### Dependence of the in-plane stress of SiO2 (P3_221) on the biaxial strain in the (0001) plane

The aim is to find the biaxial strain in the (0001) plane at which the in-plane stress of SiO2 (P3_221) reaches 0.719 GPa, within 0.080 GPa. Calculations with PBEsol in Quantum ESPRESSO 7.5 are used to answer this. Calculations are available only at the settings -1, -0.5, +0.5 and +1 %.

Starting at +0.5 %, the calculation produces 0.358 GPa.
The value so far is too low. Since more stretching needs more tensile stress, the next run used +1 %, which gave 0.723 GPa.
Since this value is within the tolerance of the target value, no further runs are needed.
An interpolation between the calculated points places the exact value of 0.719 GPa at roughly +0.995 %.